This entry records a search for the share of Al replaced by In at which MgAl (R-3m) has a density of 4.3 g/cm³, to within 0.1 g/cm³. All runs use LDA in VASP 6.6.1. No settings other than 0, 25, 50, 75 and 100 % could be computed in this series.

Starting at 25 %, the calculation yielded 3.1 g/cm³.

As the value is too low and the direction is not yet known, a second point was calculated at 75 %. The result was 4.6 g/cm³.

With the target between the values at 25 % and 75 %, the intermediate setting 50 % was tried. It gave 3.9 g/cm³.

The target of 4.3 g/cm³ is bracketed by the results for 50 % and 75 %, which are neighbours among the available settings. Both miss the tolerance, so no setting is accepted. The result for 75 % is the closest, at 4.6 g/cm³. By linear interpolation the target would be reached at about 64 %.